# Search over pressure for a wanted lattice parameter a of Li4NbO4 (I4/m)

For Li4NbO4 (I4/m), the pressure was sought at which the lattice parameter a equalled 7.4272 Å to within 0.0200 Å. The runs used PBEsol in Quantum ESPRESSO. Only the settings 0, 4, 8, 12 and 16 GPa were available for the runs.

At 0 GPa, the first run gave 7.6299 Å. The run left the value too high. As pressure usually shortens the lattice parameters, the setting was moved to 4 GPa, and the result was 7.5156 Å. A linear estimate from the last two runs put the target at about 7.1 GPa, so the next run was made at the nearest available setting, 8 GPa. It gave 7.4174 Å. This value was accepted as within the tolerance, which ended the search.